Calculations with PBE in Quantum ESPRESSO 7.5 are used to find the biaxial strain in the (010) plane that brings the density of NaLiIr2O4 (P2/m) to 8.79 g/cm³ within 0.03 g/cm³. Only the following settings can be evaluated: -2.4, -1.2, 0, +1.2 and +2.4 %.

The search begins at 0 %, which gives 9.10 g/cm³.

At this stage the result is too high. It is known that stretching a crystal usually lowers its density. The search therefore moves to +1.2 %, where the value is 8.95 g/cm³.

A linear estimate from the last two runs places the target near +2.5 %. The run is therefore made at +2.4 %, the closest available setting, and gives 8.81 g/cm³.

The result is close enough to the target, and the search stops after three runs.